### A chosen electronic permittivity for SiGeO4 (Cmmm), reached by varying the biaxial strain in the (100) plane

At which biaxial strain in the (100) plane does the electronic permittivity of SiGeO4 (Cmmm) reach 3.81, within 0.01? Calculations with PBEsol in VASP should answer this. Only a fixed set of settings can be run here: -2, -1, 0, +1 and +2 %.

Run one is at +1 % and yields 3.95.

The value is above the target. To see which way the setting acts, we try 0 % and get 3.89.

The last two runs, joined by a straight line, point to about -1.3 %. So the next run is at -1 %, the nearest setting available, and it gives 3.83.

That step went the right way but not far enough, so the next run is further on, at -2 %. It gives 3.77.

Between -2 % and -1 % there are no other settings, and the target of 3.81 lies between their results. Neither result is within the tolerance, so no setting fits. The best we have is -1 %, giving 3.83. A linear estimate places the target near -1.3 %.

Every calculation mentioned above appears below, in running order.

```json
[
  {"strain (%)": 1, "electronic relative permittivity": 3.95},
  {"strain (%)": 0, "electronic relative permittivity": 3.89},
  {"strain (%)": -1, "electronic relative permittivity": 3.83},
  {"strain (%)": -2, "electronic relative permittivity": 3.77}
]
```